### Selection of a crystal by formation energy from crystals of three elements

The aim was to find which of 12 crystals of three elements had a formation energy of -0.2672 eV/atom, within 0.0600 eV/atom. The formation energy was calculated with MACE-MPA-0 in MACE 0.3.16, one candidate at a time. Values of the mean nearest-neighbour distance, taken from earlier calculations, were available for all candidates and are listed below.

```json
[
  {"candidate": "FeCo2Pd5", "structure": "Pm", "mean nearest-neighbour distance (Å)": 2.609},
  {"candidate": "LaScO3", "structure": "R3c", "mean nearest-neighbour distance (Å)": 2.147},
  {"candidate": "V2CN", "structure": "P4/mmm", "mean nearest-neighbour distance (Å)": 2.065},
  {"candidate": "Zr5Se3S", "structure": "Cm", "mean nearest-neighbour distance (Å)": 2.738},
  {"candidate": "Hf2VN3", "structure": "P-3m1", "mean nearest-neighbour distance (Å)": 2.183},
  {"candidate": "In3IO4", "structure": "P4/mmm", "mean nearest-neighbour distance (Å)": 2.330},
  {"candidate": "Ga5Sb2As3", "structure": "R3m", "mean nearest-neighbour distance (Å)": 2.525},
  {"candidate": "HfTaC", "structure": "P3m1", "mean nearest-neighbour distance (Å)": 2.227},
  {"candidate": "NaInO", "structure": "P-42m", "mean nearest-neighbour distance (Å)": 2.204},
  {"candidate": "PbSb2O6", "structure": "R-3m", "mean nearest-neighbour distance (Å)": 2.066},
  {"candidate": "ZnGa2S4", "structure": "I-42m", "mean nearest-neighbour distance (Å)": 2.327},
  {"candidate": "Cu5AgSn2", "structure": "Pm", "mean nearest-neighbour distance (Å)": 2.662}
]
```

The choice of candidates followed earlier results for crystals of three elements, in which a larger mean nearest-neighbour distance mostly came with a higher formation energy. FeCo2Pd5 was calculated first and gave -0.0020 eV/atom. The result exceeded the target, and Ga5Sb2As3, whose mean nearest-neighbour distance was 2.525 Å, was chosen for its smaller mean nearest-neighbour distance. It gave -0.2420 eV/atom. This crystal met the tolerance, and the search stopped after two runs.